Using GFN1-xTB in tblite, we look for the biaxial strain in the (100) plane that brings the mean nearest-neighbour distance of AlB3N4 (P-4m2) to 1.610 Å, with a tolerance of 0.001 Å. The available settings are limited to -2.25, -1.5, -0.75 and 0 %.

Our first try is at 0 %, which gives 1.632 Å. Our current value is too high, and stretching a crystal usually moves its atoms apart. The search therefore moves to −0.75 %, which gives 1.625 Å. Drawing a straight line through the last two results, we expect the target near −2.36 %. We take the closest available setting, −2.25 %, and get 1.610 Å. This is close enough to the target, and no further runs are needed.